Of 14 crystals of three elements, one with a longitudinal speed of sound of 5.71 km/s, within 0.20 km/s, is sought. Each candidate is calculated in turn with PBEsol in Quantum ESPRESSO 7.5.

Mean nearest-neighbour distance of the candidates, from earlier calculations:

```json
[
  {"candidate": "Sn3Te2S", "structure": "P-3m1", "mean nearest-neighbour distance (Å)": 3.013},
  {"candidate": "VMoC2", "structure": "P-3m1", "mean nearest-neighbour distance (Å)": 2.123},
  {"candidate": "TiNiSi", "structure": "half-Heusler", "mean nearest-neighbour distance (Å)": 2.389},
  {"candidate": "Sr3CaSe4", "structure": "Pm-3m", "mean nearest-neighbour distance (Å)": 3.062},
  {"candidate": "Al2SbAs", "structure": "P-4m2", "mean nearest-neighbour distance (Å)": 2.532},
  {"candidate": "KLiF2", "structure": "P4/mmm", "mean nearest-neighbour distance (Å)": 2.450},
  {"candidate": "Rb4HCl3", "structure": "P4/mmm", "mean nearest-neighbour distance (Å)": 3.157},
  {"candidate": "Cs3KH4", "structure": "Pm-3m", "mean nearest-neighbour distance (Å)": 3.066},
  {"candidate": "Ga2InN3", "structure": "I-4m2", "mean nearest-neighbour distance (Å)": 1.991},
  {"candidate": "WMoN2", "structure": "Pmm2", "mean nearest-neighbour distance (Å)": 2.159},
  {"candidate": "YAsO4", "structure": "I4_1/amd", "mean nearest-neighbour distance (Å)": 1.813},
  {"candidate": "AlCuTe2", "structure": "I-42d", "mean nearest-neighbour distance (Å)": 2.579},
  {"candidate": "ScIn3N4", "structure": "Pm-3m", "mean nearest-neighbour distance (Å)": 2.302},
  {"candidate": "PbBrF", "structure": "P4/nmm", "mean nearest-neighbour distance (Å)": 2.746}
]
```

Trend for crystals of three elements from earlier results: larger mean nearest-neighbour distance, mostly lower longitudinal speed of sound. The candidates are chosen accordingly.

Run 1, Rb4HCl3: 3.12 km/s. Too low. Next candidate, smaller in mean nearest-neighbour distance: Al2SbAs (2.532 Å), with 5.15 km/s. The linear estimate for the mean nearest-neighbour distance is about 2.360 Å, and of the remaining candidates TiNiSi comes nearest, with 2.389 Å. It gives 7.53 km/s. Linear estimate from the last two results: mean nearest-neighbour distance about 2.498 Å. Closest remaining candidate: KLiF2, at 2.450 Å. Result: 5.61 km/s. This meets the target of 5.71 km/s, so the search ends with this crystal.